Tuning the band gap of ZnSiAs2 (I-42d) through the biaxial strain in the (110) plane

To see where the band gap of ZnSiAs2 (I-42d) comes to 1.446 eV within 0.030 eV, I varied the biaxial strain in the (110) plane and calculated each case with evGW0@r2SCAN in VASP 6.6.1. The atomic positions and cells were taken from a prior HSE06 relaxation. Any run I do has to be at one of -3.6, -2.4, -1.2 and 0 %, as no other settings are possible.

I began with 0 %, which gave 1.762 eV. The value from my first run was too high, and that run had used the last setting available in that direction. That left one side only, so I tried −1.2 % and got 1.640 eV. A straight line through the last two runs reaches the target at about −3.1 %. The nearest setting I could use was −3.6 %, and it gave 1.244 eV. From a linear estimate based on the last two results, the target should lie near −2.4 %. I ran the closest available setting, −2.4 %, and got 1.463 eV. That falls within the tolerance, so I did not need further runs. It took four runs in all.